**Selection of a crystal from crystals that contain magnesium by its minimum direct gap**

We screen 11 crystals that contain magnesium for a minimum direct gap of 4.342 eV, allowing 0.100 eV, with sequential WC calculations in SIESTA. We relax all crystal structures with PBE before these calculations. All candidates come with a known mean atomic mass, given in the following table.

| candidate | mean atomic mass (u) |
|---|---|
| Mg2InAgSe4 (Cm) | 73.40 |
| MgZnAl4O8 (F-43m) | 23.26 |
| MgCdC2O6 (R-3) | 25.67 |
| MgZnCdTe3 (P3m1) | 97.48 |
| Li2MgNb2O7 (I4/mmm) | 28.00 |
| Mg6ZnS7 (R-3m) | 31.12 |
| MgZn2CdO4 (Amm2) | 41.43 |
| MgZn3O4 (P3m1) | 35.56 |
| MgCd5Te3S3 (Pm) | 88.78 |
| MgCd4TeS4 (I-4m2) | 72.98 |
| CaMgGe (half-Heusler) | 45.67 |

The choice of candidates follows a trend seen in earlier results for crystals that contain magnesium. In these, a higher mean atomic mass usually comes with a smaller minimum direct gap.

1. The search begins with MgZnCdTe3, which yields 1.010 eV.
2. To bring the value up, we move to MgZn3O4, which has a lower mean atomic mass (35.56 u). Its result is 1.131 eV.
3. A lower mean atomic mass should raise the result, so we calculate MgZnAl4O8, with 23.26 u, and find 4.309 eV.

The crystal thus meets the target of 4.342 eV, and no further candidate is needed.